### Search over pressure for a target lattice parameter b in Sn6As3I2Cl (C2/m)

Sought here is the pressure at which Sn6As3I2Cl (C2/m) attains a lattice parameter b of 12.89 Å, within 0.01 Å, as calculated with PBE in the unnamed code. Calculations can only be run at 0, 0.5, 1 and 1.5 GPa.

With the first setting, 0 GPa, the value is 12.99 Å. Because pressure usually shortens the lattice parameters, a value that is too high calls for a move toward 0.5 GPa. The run there gives 12.93 Å.

According to a straight line through the last two runs, about 0.83 GPa should meet the target. The run at 1 GPa, the closest setting, gives 12.88 Å. This lies within the tolerance, and the search ends here.